## Selecting by volume per atom among crystals that contain fluorine

In this section I look among 9 crystals that contain fluorine for one whose volume per atom is 13.34 Å³, to within 0.40 Å³. Each candidate was calculated in turn with PBE, using VASP 6.6.1. I list here the mean atomic mass of the candidates, a quantity already available for all of them.

```
candidate	structure	mean atomic mass (u)
Sr3CdF8	Pm-3m	43.94
CdHOF	P6_3mc	37.10
CaZnF4	I4_1/a	30.24
Cs2InTlF6	Fm-3m	69.90
Sb3O7F	Cmmm	45.12
Rb2SnF6	P-3m1	44.85
RbF	rock salt	52.23
CaF2	Pmc2_1	26.02
MgZnGa4N4F4	F-43m	35.76
```

For crystals that contain fluorine, previous results indicate that the volume per atom is mostly larger when the mean atomic mass is higher. This tells me which candidate to take next.

1. I began with Sr3CdF8, for which the volume per atom comes out as 16.02 Å³.
2. Too high. The next choice is therefore MgZnGa4N4F4, with a lower mean atomic mass of 35.76 u. Its result is 12.34 Å³.
3. From the last two results, a linear estimate gives a mean atomic mass of about 37.98 u for the target. The candidate left with the closest mean atomic mass is CdHOF (37.10 u), and it gives 12.95 Å³.

With this, I have found the crystal sought. The search took three runs.